**Finding the biaxial strain in the (001) plane that gives WMo3Te8 (Pm) a chosen volume per atom**

This section describes how I searched for the biaxial strain in the (001) plane at which the volume per atom of WMo3Te8 (Pm) equals 25.15 Å³ within 0.05 Å³, with calculations at the PBE+D3(BJ) level in VASP 6.6.1. Only -1.5, 0, +1.5 and +3 % can be used as settings.

Starting at 0 %, I obtain 24.35 Å³.

The value so far is too low. Since stretching a crystal usually gives it more volume, I moved to +1.5 %, which gave 24.72 Å³.

A straight line through the last two runs reaches the target at about +3.2 %. The nearest available setting is +3 %, which gives 25.14 Å³.

The value is within the tolerance, so the search was complete after three runs.